Which biaxial strain in the (0001) plane gives Ga4In3P7 (R3m) a mean nearest-neighbour distance of 2.4095 Å, within 0.0020 Å? Runs with PET-OMat-S in UPET 0.3.1 settle this. The runs are restricted to -4.5, -3, -1.5 and 0 %, and no other settings are available.

Starting at 0 %, the calculation gives 2.4294 Å. The value so far is too high. Since stretching a crystal usually moves its atoms apart, the next setting to try is −3 %, which gives 2.4089 Å. This is within the tolerance of the target, so the search ends here.